Which pressure gives AsI3 (R-3) the required minimum optical phonon frequency

We search for the pressure that brings the minimum optical phonon frequency of AsI3 (R-3) to 47.9 cm⁻¹ within 0.5 cm⁻¹, using rev-vdW-DF2 in VASP. We can run calculations only at 0, 1, 2 and 4 GPa.

A first calculation at 0 GPa returns 42.6 cm⁻¹. The first run takes the outermost setting and undershoots the target. With settings available on one side only, 1 GPa comes next and produces 45.8 cm⁻¹. A linear estimate from the last two results points to roughly 1.7 GPa, so the next run goes to 2 GPa, the closest available setting, and returns 48.2 cm⁻¹. The result lies within the tolerance, which ends the search after three runs.